Let's find which of 12 crystals that contain scandium reaches a density of 4.0 g/cm³, within 0.2 g/cm³. The density of each candidate comes from vdW-DF-C09 in SIESTA 5.4.2, one at a time. We start with the mean atomic mass, which is known for all of them.

| candidate | structure | mean atomic mass (u) |
|---|---|---|
| ScGeSbTe4 | R3m | 107.1 |
| ScAu4 | I4/m | 166.6 |
| ScBiO3 | R3c | 60.4 |
| Sc2GeSb2Se7 | P-3m1 | 79.9 |
| ScSe | rock salt | 62.0 |
| ScSbTe2Se | R3m | 100.2 |
| ScGaO3 | R3c | 32.5 |
| Sc2Se3 | R-3m | 65.4 |
| ScSb3Te5Se | Pm | 112.7 |
| Sc2Ge2Se5 | P-3m1 | 70.0 |
| Sc2Ge2S5 | P-3m1 | 43.9 |
| ScAl3 | Cu3Au type | 31.5 |

We can lean on what is known for crystals that contain scandium. There, those with a higher mean atomic mass have mostly shown a higher density, and this guides the choice. Let's begin with ScAu4. Its density is 15.9 g/cm³. The result is above the target, so we pick a crystal with a lower mean atomic mass, namely ScAl3 at 31.5 u, and get 3.0 g/cm³. If we draw a straight line through the last two points, the target sits at a mean atomic mass near 42.0 u. The closest remaining candidate is Sc2Ge2S5, at 43.9 u, which gives 3.6 g/cm³. The linear estimate says a mean atomic mass of about 52.2 u. The best match left is ScBiO3, with 60.4 u, and it comes out at 7.4 g/cm³. We've now done four runs, and it's worth stepping back. The pattern in the results, together with the search rule, points to a mean atomic mass between 43.9 u and 60.4 u. When we check the candidates we haven't run yet, none of them has a value there. So we stop here without a match, and the closest result remains 3.6 g/cm³ for Sc2Ge2S5.